Among 11 crystals of three elements, one with a bulk modulus of 76 GPa within 9 GPa is sought. The calculations use PET-OMat-S in UPET 0.3.1, one candidate at a time. Earlier calculations already provide volume per atom for all candidates, summarised in this table.

```
candidate  structure  volume per atom (Å³)
Co2NiPd       P4/mmm                12.099
Cs5Sr2Bi3     I4/mmm                53.067
ZrPdSi2       P4/mmm                15.851
TiAl2Cu          R3m                15.311
Li3CrS4        P-43m                25.969
Nb6PdPt       P4/mmm                17.506
LaMg2Pt9        R-3m                18.234
NbSiC2          Ima2                12.513
Ta4NbC4         I4/m                12.332
Ta3NbN2         P3m1                13.626
Al3CoAu         P3m1                15.498
```

For crystals of three elements, earlier results indicate that bulk modulus mostly falls where volume per atom is larger. The search uses this to pick candidates.

1. The first candidate is Nb6PdPt, with a bulk modulus of 184 GPa.
2. Since the result is above the target, LaMg2Pt9 is chosen next for its larger volume per atom of 18.234 Å³. Its result is 161 GPa.
3. Since the result is too high, Li3CrS4 is chosen next for its larger volume per atom of 25.969 Å³, and it gives 12 GPa.

After three runs, the search has not found the wanted crystal. The results so far, together with the rule that guided the search, place its volume per atom between 18.234 Å³ and 25.969 Å³, yet none of the untried candidates falls in that range. The closest result came from Li3CrS4, with 12 GPa.